We want to find the pressure at which LiZnP (half-Heusler) has a mean nearest-neighbour distance of 2.40 Å, within 0.01 Å. To find it, we use calculations with PBEsol, carried out in VASP. Calculations are available only at the following settings: 0, 3, 6 and 12 GPa.

At 0 GPa, the first calculation gives 2.46 Å. The value so far is too high. Since pressure usually brings the atoms closer together, the next setting should lie on the side this indicates, so we try 3 GPa. It gives 2.43 Å. If we draw a straight line through the last two results, it meets the target near 6.0 GPa. We run at 6 GPa, the closest setting available, and obtain 2.40 Å. The result lies within the tolerance, so no further runs are needed.